Target: an effective electron mass of 0.369 mₑ, within 0.010 mₑ. Candidates: 10 crystals that contain cadmium. Method: r2SCAN+D3(BJ) in the unnamed plane-wave code, one candidate per run. For each candidate, the band gap is known from earlier calculations. The values are as follows.

```
candidate,band gap (eV)
Zn5CdTe5Se (P3m1),0.93
GaCdCuS3 (Cc),0.75
Cd5Te2Se2S (R3m),0.46
Zn3CdSe2S2 (R3m),1.85
Al2Cd2Se5 (P-3m1),1.08
CdCl2 (P-4m2),3.50
Cd4Te2SeS (P3m1),0.60
CdAsSe3 (R-3),1.35
MgZnCdO3 (Cm),1.09
Na6CdBr8 (Fm-3m),3.98
```

Earlier results for crystals that contain cadmium show that a larger band gap mostly goes with a larger effective electron mass. This guides the choice.

First, Cd4Te2SeS: the effective electron mass is 0.102 mₑ.

Since this is too low, a crystal with a larger band gap is taken next: CdCl2, with a band gap of 3.50 eV, which gives 0.374 mₑ.

This crystal matches the target of 0.369 mₑ. No further candidates are needed.